For Fe (bcc), the question is what thickness of a film with (001) faces gives a net spin moment per atom of 2.64 μB, within 0.02 μB. Runs at different settings were calculated in SIESTA 5.4.2 with PBE. The crystal structures used here had been relaxed beforehand with a different method, PBEsol. No settings other than 4.2, 7, 9.8 and 12.6 Å can be used in the calculations.

The search starts at 4.2 Å, where the result is 2.81 μB.

Since the first result was too high and it came from the setting at the very end of the range, the search had to move in the only direction left. This led to 9.8 Å, which gave 2.51 μB.

The results at 4.2 Å and 9.8 Å are on either side of the target. The next run is therefore at 7 Å, between them, and gives 2.64 μB.

With this value inside the tolerance, the search is finished.